**Mn2FeCo (P4mm): finding the right biaxial strain in the (110) plane for a target strain normal to the plane**

This search looks for the biaxial strain in the (110) plane that brings the strain normal to the plane of Mn2FeCo (P4mm) to 1.207 % (tolerance 0.100 %). Calculations use MEAM in LAMMPS. The available settings are limited to -1.5, -0.75, +0.75 and +1.5 %, and the answer must be sought among these.

First run at −0.75 %: 0.573 %.

The value so far is too low. Since a crystal that is stretched in a plane usually gets thinner across it, the next run uses −1.5 %, which gives 1.169 %.

This falls within the tolerance of the target, and the search ends after two runs.